The question addressed here is which of 10 crystals that contain tungsten reaches a mean nearest-neighbour distance of 1.95 Å, with a tolerance of 0.03 Å. It is answered by calculating the mean nearest-neighbour distance with HSE12 in the unnamed code, candidate by candidate. The values of the mean atomic mass, known beforehand for all candidates, are given in the table below.

```
candidate      mean atomic mass (u)
VW2N3 (R32)                   76.77
Ti3WO8 (Immm)                 37.95
Ru3WO8 (Immm)                 51.25
Ru8W (I4/mmm)                110.27
Ir3WO8 (Immm)                 74.04
W18O49 (P2/m)                 61.09
Ni8W (I4/mmm)                 72.60
Hf3WO8 (Immm)                 70.61
WSi3O8 (Immm)                 33.01
Cu8W (I4/mmm)                 76.91
```

The search is guided by earlier results for crystals that contain tungsten: in these, a higher mean atomic mass is mostly accompanied by a larger mean nearest-neighbour distance. Calculated first, Cu8W gives a mean nearest-neighbour distance of 2.51 Å. That is too high, so the next candidate has a lower mean atomic mass: Ti3WO8, at 37.95 u. It gives 1.94 Å. This is close enough to the target of 1.95 Å, and the search concludes with this crystal after two runs.